At which biaxial strain in the (0001) plane does the mean nearest-neighbour distance of WMoSe4 (P-6m2) come to 2.517 Å, within a tolerance of 0.001 Å? This is established through calculations with LDA using GPAW 26.7.0. Results can be obtained at -1, 0, +1 and +2 %, and at no other settings.

An initial calculation at 0 % yields 2.504 Å.

It is known that stretching a crystal usually moves its atoms apart. As the value at this stage is too low, the search proceeds to +2 %, which gives 2.517 Å.

This agrees with the target within the tolerance, so no further calculation is required.